The task is to locate the biaxial strain in the (001) plane for which the volume per atom of MgZn2O3 (Imm2) equals 11.768 Å³, with a tolerance of 0.010 Å³. All runs use PET-OMAD-S in UPET. Runs can be carried out at -1.6, -0.8, 0, +0.8 and +1.6 %, and at no other settings.

The first run, at 0 %, gives 11.838 Å³. Given that stretching a crystal usually gives it more volume, and that the present value is too high, the setting -1.6 % follows. Its result is 11.732 Å³. According to a linear estimate from the last two runs, the target lies at about -1.06 %. A run at the nearest available setting, -0.8 %, gives 11.789 Å³. The target 11.768 Å³ falls between the results for -1.6 % and -0.8 %, which are adjacent settings. Both miss the tolerance. Closest: -0.8 %, at 11.789 Å³. A straight line between the two results crosses the target near -1.09 %.